Using PBE+D3 in Quantum ESPRESSO 7.5, we look for the biaxial strain in the (0001) plane at which Se (P3_221) reaches an in-plane stress of -0.117 GPa, allowing 0.020 GPa either way. Runs can only be done at the following settings: -1, -0.5, +0.5 and +1 %.

We start at +1 % and get 0.194 GPa. The value so far is too high. Since more stretching needs more tensile stress, the next setting to try is +0.5 %, and it gives 0.100 GPa.

From a straight line through the last two points, the target should be at roughly -0.65 %. At -0.5 %, the nearest setting, we get -0.107 GPa. This is close enough to the target of -0.117 GPa, which ends the search after three runs.

The table below collects every run from this page, in the order they were made.

\begin{tabular}{lr}
\hline
strain (\%) & in-plane stress (GPa) \\
\hline
1 & 0.194 \\
0.5 & 0.100 \\
-0.5 & -0.107 \\
\hline
\end{tabular}